Biaxial strain in the (0001) plane as a control parameter for the mean nearest-neighbour distance of Ga2AsN (R3m)

The mean nearest-neighbour distance of Ga2AsN (R3m) was calculated with VASP at the PBEsol level for several values of the biaxial strain in the (0001) plane, until a value of 2.100 Å was reached within 0.001 Å. The available settings are restricted to -0.8, 0, +0.8 and +1.6 %.

A first run at 0 % gave 2.090 Å.
The value obtained so far was too low. Since stretching a crystal usually moves its atoms apart, the search moved to +0.8 %, which gave 2.095 Å.
A linear estimate based on the last two results places the target near +1.60 %. The closest available setting is +1.6 %, at which 2.100 Å was obtained.
The deviation from the target of 2.100 Å is smaller than the tolerance, and the search was stopped at this point.